**A crystal with the wanted band gap among crystals that contain gallium**

Among 10 crystals that contain gallium, I'm looking for one whose band gap comes to 1.3 eV, within 0.1 eV. Method: G0W0@PBE in ABINIT, one candidate per run. The crystal structures were relaxed with PBEsol beforehand. Known mean atomic mass for all candidates:

| candidate | structure | mean atomic mass (u) |
|---|---|---|
| GaBP2 | P3m1 | 35.62 |
| GaAlN2 | P3m1 | 31.18 |
| YGaN2 | P-4m2 | 46.66 |
| GaInP2 | P3m1 | 61.62 |
| ScAlGaN3 | P3m1 | 30.61 |
| GaAlSb2 | P3m1 | 85.06 |
| GaAlAs2 | P3m1 | 61.64 |
| AlGa2Sb3 | P3m1 | 88.62 |
| GaAlP2 | P3m1 | 39.66 |
| Al2GaN3 | P-3m1 | 27.62 |

For crystals that contain gallium, previous results show the band gap is mostly smaller where the mean atomic mass is higher. We use this to pick the next candidate.

First candidate: GaAlSb2. Its band gap comes out at 0.6 eV.

Too low. Going to a lower mean atomic mass, I picked GaAlAs2 (61.64 u), which gives 1.3 eV.

That matches the target of 1.3 eV, and the search is done after two runs.